The biaxial strain in the (001) plane giving a volume per atom of 17.195 Å³ ± 0.009 Å³ for ZrVW (Imma) is sought. Runs are made with rev-vdW-DF2 in CP2K. Calculations can be carried out at -1.5, -1, -0.5 and 0 % and at no other settings.

Starting at 0 %, a value of 17.317 Å³ is found. Because stretching a crystal usually gives it more volume, and the value obtained so far is too high, the search was moved to -0.5 %. This run gave 17.256 Å³. A straight line through the last two runs reaches the target at about -1.00 %. The nearest available setting, -1 %, gives 17.193 Å³. This falls within the tolerance, so no further settings were tried.